This search seeks the biaxial strain in the (0001) plane for which the minimum direct gap of AlGa3O6 (R3) equals 3.456 eV within 0.030 eV. All runs are LDA calculations in CP2K 2026.2. Only the settings -1, 0, +1 and +2 % are available for calculation.

At 0 %, the first run yields 3.592 eV. The result is above the target. A second run at +2 % is needed to find the direction. It gives 3.194 eV.

A linear estimate gives about +0.7 %. The nearest setting that can be used is +1 %. It gives 3.451 eV. This is within the tolerance. The search is complete.

Every run described above appears in the table below, listed in the order it was made.

```
strain (%),minimum direct gap (eV)
0,3.592
2,3.194
1,3.451
```